A crystal with a formation energy of -0.84 eV/atom, to within 0.09 eV/atom, is to be found among 10 crystals of space group Im-3m. Each candidate is calculated in turn with PBE+U in VASP 6.6.1.

For each candidate, the volume per atom had already been calculated. These values are collected in the table below.

```json
[
  {"candidate": "Cs4NiCu3F12", "volume per atom (Å³)": 15.43},
  {"candidate": "Rb4MgCo3F12", "volume per atom (Å³)": 14.40},
  {"candidate": "Eu6Ga4Pt13", "volume per atom (Å³)": 20.14},
  {"candidate": "Gd4Co7Ge6", "volume per atom (Å³)": 16.23},
  {"candidate": "Ba4Mn3WO12", "volume per atom (Å³)": 13.35},
  {"candidate": "Eu3Al2Ru6", "volume per atom (Å³)": 18.50},
  {"candidate": "Mn3IrF12", "volume per atom (Å³)": 16.00},
  {"candidate": "Eu4CoSn12", "volume per atom (Å³)": 26.98},
  {"candidate": "Cs4MnCu3F12", "volume per atom (Å³)": 15.78},
  {"candidate": "Gd4Ga6Ir7", "volume per atom (Å³)": 17.91}
]
```

Earlier results for crystals of space group Im-3m show that those with a larger volume per atom mostly have a higher formation energy. This was used to guide the choice of candidates.

The search begins with Cs4MnCu3F12, which gives -2.46 eV/atom. Since the value is too low, a candidate with a larger volume per atom is chosen. Eu6Ga4Pt13 (20.14 Å³) gives -0.82 eV/atom. Eu6Ga4Pt13 gives -0.82 eV/atom and thus meets the target of -0.84 eV/atom, after two runs in total.